# Locating the pressure at which SnPb3S4 (Cmmm) attains a required lattice parameter a

At which pressure does the lattice parameter a of SnPb3S4 (Cmmm) come to 8.01 Å within 0.02 Å? This was determined from a series of CHGNet 0.3.0 calculations performed with the chgnet package. Runs are available at 0, 2, 4 and 6 GPa and at no other settings.

The first run, at 2 GPa, gives 8.30 Å. The value obtained so far is too high. Since pressure usually shortens the lattice parameters, the next run was made at 4 GPa, which gives 8.15 Å.

From the last two runs, a linear estimate puts the target at approximately 5.9 GPa. At 6 GPa, the closest available setting, the value is 8.02 Å. As this falls within the tolerance, the search stops, having taken three runs in total.